## Finding the share of Te replaced by Se that gives Bi2Te3 (R3m) the wanted lattice parameter a

This entry tracks the search for the share of Te replaced by Se that brings the lattice parameter a of Bi2Te3 (R3m) to 7.5666 Å, within 0.0200 Å, using r2SCAN+D3(BJ) calculations in the unnamed code. Runs exist for 0, 33.3, 66.7, 83.3 and 100 % and for no other settings.

At 100 %, the first result is 7.1417 Å.
At the end of the range, the first run gave a value that is too low. That leaves settings on one side only. Next is 83.3 %, which gives 7.1958 Å.
Still short of the target, though moving the right way. Going on to 33.3 % gives 7.3908 Å.
The last step went the right way but not far enough, so the next run goes further, to 0 %. It gives 7.5684 Å.
It is within the tolerance, so the search is done after four runs.
Between the runs, an interpolated estimate for exactly 7.5666 Å is about 0.3 %.